### Finding a crystal with a set band gap among crystals of space group Fdd2

This search covers 13 crystals of space group Fdd2 and looks for a band gap of 2.28 eV within 0.09 eV, using r2SCAN as implemented in GPAW 26.7.0 for one candidate after another.

The table below lists the formation energy of each candidate, taken from earlier calculations.

| candidate | formation energy (eV/atom) |
|---|---|
| Sr3As4 | −1.15 |
| MoSiGe | −0.17 |
| TaSiGe | −0.27 |
| Hf2Al3 | −0.49 |
| Ba3P4 | −1.16 |
| Nb3AsP2 | −1.00 |
| HfP2S6 | −0.82 |
| Cs2Se | −1.22 |
| TiP2S6 | −0.72 |
| TaNb2P3 | −1.09 |
| VSiGe | −0.23 |
| Sr3P4 | −1.15 |
| NaBiTe2 | −0.61 |

Earlier results for crystals of space group Fdd2 show that those with a higher formation energy mostly have a smaller band gap. We use this to guide the choice among the candidates. We start with TaNb2P3, which gives 0.00 eV. The result is below the target. We move to a lower formation energy and pick Cs2Se (−1.22 eV/atom), which gives 2.29 eV. That is close enough to 2.28 eV, and this crystal is the one we were after.